# Adjusting biaxial strain in the (001) plane to set the mean nearest-neighbour distance of Zr2Nb3CN4 (Immm)

Objective: find the biaxial strain in the (001) plane at which the mean nearest-neighbour distance of Zr2Nb3CN4 (Immm) reaches 2.18 Å within 0.01 Å. Each run is a PBE calculation in Quantum ESPRESSO. Runs are available only at the following settings: -3, -2, -1 and 0 %.

Run 1, at -1 %: 2.21 Å.
Because stretching a crystal usually moves its atoms apart, and the value obtained so far is too high, the search moves to -3 %. This run gives 2.18 Å.
This meets the target within the tolerance, which concludes the search.